## Screening of crystals of space group I-42d for maximum zone-centre phonon frequency without LO shift

Calculations with MACE-MPA-0 in MACE, made for one candidate at a time, are used to identify which of 9 crystals of space group I-42d has a maximum zone-centre phonon frequency without LO shift of 330.55 cm⁻¹, within 20.00 cm⁻¹.

The following table lists the volume per atom of each candidate, known from earlier calculations.

```
candidate  volume per atom (Å³)
MgSnN2                   14.411
ZnSnSb2                  32.189
LiGaS2                   20.584
Al2CO                    11.477
In2AsP                   28.017
CdSiAs2                  24.797
MgTiN2                   12.770
AgGaS2                   22.221
Mg2GeO4                  12.601
```

Earlier results for crystals of space group I-42d show that those with a larger volume per atom mostly have a lower maximum zone-centre phonon frequency without LO shift, and this guides the choice. As a starting point, MgSnN2 is calculated, giving a maximum zone-centre phonon frequency without LO shift of 599.48 cm⁻¹. Since the result exceeds the target, the next candidate is AgGaS2, with a larger volume per atom of 22.221 Å³. Its result is 324.78 cm⁻¹. In total two runs were needed to find the crystal that was looked for.